**The share of Sn replaced by C at which Si2Sn (Cm) reaches a target lattice parameter c**

We ask at which share of Sn replaced by C the lattice parameter c of Si2Sn (Cm) reaches 8.074 Å, within 0.020 Å. We answer this with SevenNet-0 calculations in SevenNet. Calculations are available only at 0, 8.33, 12.5 and 25 %.

At 25 %, the first calculation yields 7.980 Å.

The opening run, at an extreme setting, returns too low a value. This leaves settings on one side only. With 12.5 %, the result is 8.076 Å. It matches 8.074 Å within the tolerance. The search ends after two runs.